We searched 13 crystals of three elements for one with a mean nearest-neighbour distance of 2.557 Å, to within 0.040 Å. Candidates were calculated one after the other with PBE in GPAW.

We list below the mean atomic mass of all candidates, which is known beforehand.

```
candidate	mean atomic mass (u)
InB3P4 (P-43m)	34
Na2SeO (P31m)	35
ZrNb2O6 (Immm)	41
CaLi2Si (Pm-3m)	21
Mg2SeS (F-43m)	40
BaSrBi (Imm2)	145
Sc3InO6 (Pm)	35
MgAl2Cu (Cmcm)	35
HfSiO4 (I4_1/a)	45
Hf3NbC4 (Pm-3m)	85
In4SeS5 (C2)	70
CsTlCl3 (Fm-3m)	89
K2PtBr4 (P4/mmm)	85
```

Earlier results for crystals of three elements show that those with a higher mean atomic mass mostly have a larger mean nearest-neighbour distance. We use this to guide the choice of candidates.

The first candidate is ZrNb2O6, whose mean nearest-neighbour distance comes out as 2.163 Å. Too low a value calls for a higher mean atomic mass. The next candidate is In4SeS5, at 70 u, and it gives 2.595 Å. This crystal satisfies the target of 2.557 Å, which ends the search.